Let's find which of 12 crystals that contain yttrium reaches a band gap of 0.80 eV, within 0.10 eV. The band gap of each candidate comes from LDA in CP2K 2026.2, one at a time. We took the structures as relaxed with PBEsol and then ran the calculations on them.

Here's the mean atomic mass of each candidate, known before we start.

\begin{tabular}{lrr}
\hline
candidate & structure & mean atomic mass (u) \\
\hline
YSc2AlO6 & R3 & 30.2 \\
YInO3 & R32 & 50.3 \\
YAg3Si2 & P6/mmm & 78.1 \\
YScBi2O6 & R3 & 64.8 \\
Ca2Y2As2C & P-6m2 & 60.0 \\
NaYPb2O6 & P4/mmm & 62.2 \\
CsYSn2O6 & I-42m & 55.5 \\
La3YO6 & Pm & 60.2 \\
LaYCuS4 & I4mm & 59.9 \\
Y2GaN3 & P3m1 & 48.3 \\
YInN2 & Pmmn & 57.9 \\
YScGa2O6 & R3 & 36.9 \\
\hline
\end{tabular}

So for crystals that contain yttrium, the earlier results suggest a rule: when the mean atomic mass is higher, the band gap is mostly smaller. We use that to pick candidates.

Let's begin with Ca2Y2As2C. Its band gap is 0.00 eV. The result is below the target, so we pick a crystal with a lower mean atomic mass, namely CsYSn2O6 at 55.5 u, and get 0.76 eV. This is close enough to the target of 0.80 eV, so the search can stop with this crystal.